### Dependence of the lattice parameter c of CoAg (R-3m) on share of Ag replaced by Pd

For CoAg (R-3m), we seek the share of Ag replaced by Pd at which the lattice parameter c comes to 13.317 Å within 0.030 Å, using PBEsol calculations in VASP. Calculations are available only at 0, 25, 50, 75 and 100 %, so the answer must be chosen from these settings.

Starting at 75 % gives 12.791 Å. The value is below the target. As a single point gives no direction, the next run is at 50 %, which yields 12.946 Å. Moving on in the same direction to 25 % gives 13.123 Å, since the previous step had not gone far enough. Still short of the target, the search continues in the same direction at 0 %, which yields 13.309 Å. This agrees with the target of 13.317 Å within the tolerance, so the search ends after four runs.

The table below lists all runs described above, in the order in which they were performed.

\begin{tabular}{lr}
\hline
share replaced (\%) & c (Å) \\
\hline
75 & 12.791 \\
50 & 12.946 \\
25 & 13.123 \\
0 & 13.309 \\
\hline
\end{tabular}